## Matching a target minimum direct gap within a set of crystals that contain nitrogen

Target: a minimum direct gap of 5.736 eV, within 0.100 eV, among 15 crystals that contain nitrogen. Each candidate is calculated in turn with rVV10 in Quantum ESPRESSO 7.5.

The candidates and their volume per atom, taken from earlier calculations:

| candidate | structure | volume per atom (Å³) |
|---|---|---|
| ScAl2InN4 | P-42m | 12.951 |
| GaN | wurtzite | 11.926 |
| Al2GaInN4 | P-42m | 12.312 |
| AlB2N3 | Fmm2 | 10.469 |
| AlB2PN2 | Cm | 13.734 |
| ScInN2 | R-3m | 12.439 |
| YAl2InN4 | P-42m | 13.821 |
| ZrIN | Pmmn | 24.630 |
| BN | P6_3/mmc | 9.144 |
| GaN | Fmm2 | 14.260 |
| ZrNCl | Pmmn | 19.837 |
| AlGa2N3 | P3m1 | 11.578 |
| BN | P-6m2 | 9.068 |
| BN | rock salt | 5.541 |
| InB2PN2 | Cm | 14.792 |

The choice was guided by earlier results for crystals that contain nitrogen: where the volume per atom is larger, the minimum direct gap is mostly smaller.

BN (P6_3/mmc) is calculated first. Its minimum direct gap comes out as 3.583 eV.

Below target, so the next candidate has a smaller volume per atom: BN (rock salt) at 5.541 Å³, giving 5.753 eV.

This crystal matches the target, so the search is stopped. Total: two runs.